# Which of the crystals of space group Pmm2 has the wanted longitudinal speed of sound

Aim: among 10 crystals of space group Pmm2, find one with a longitudinal speed of sound of 8.263 km/s, within 0.100 km/s. Candidates are calculated one by one with PET-OMat-S in UPET.

Each candidate's mean atomic mass is known beforehand. The values are as follows.

```
candidate	mean atomic mass (u)
KLaHf2O6	63.1
Fe4Ni2PdPt	80.3
In2Ni3Cu3	74.5
Hf3V5N8	56.4
TaCrMo2P4	68.6
AlGaSbAs	73.3
AgPtW2	167.7
CoRhRu2	91.0
NbMoN2	54.2
TaGaCd2P4	74.9
```

Earlier results for crystals of space group Pmm2 show that those with a higher mean atomic mass mostly have a lower longitudinal speed of sound. This guides the choice here, though the rule is drawn from crystals of space group Pmm2 only.

The search starts with TaCrMo2P4, whose longitudinal speed of sound comes out at 6.743 km/s. Since the value is too low, NbMoN2 is chosen for its lower mean atomic mass of 54.2 u. Its result is 8.295 km/s. Having found the crystal that meets the target, the search stops after two runs.